### Search over thickness of a hydrogen-capped film with (10-10) faces for a target minimum direct gap in SiC (wurtzite)

At which thickness of a hydrogen-capped film with (10-10) faces does the minimum direct gap of SiC (wurtzite) come to 4.24 eV, within 0.03 eV? We answer this with calculations using HSE06@PBE in GPAW. The structures come from a prior relaxation with r2SCAN. The setup permits runs at 5.4, 8, 10.7 and 13.4 Å. No intermediate or further settings enter the calculation.

At 5.4 Å, the first calculation yields 4.61 eV. An extreme setting opens the search, and its result exceeds the target. The remaining candidates therefore all lie on one side. The protocol now runs 10.7 Å and records 4.08 eV. The target lies between the results at 5.4 Å and 10.7 Å, so we run next at 8 Å, between them. It gives 4.25 eV. This lies within the tolerance, and the search ends after three runs.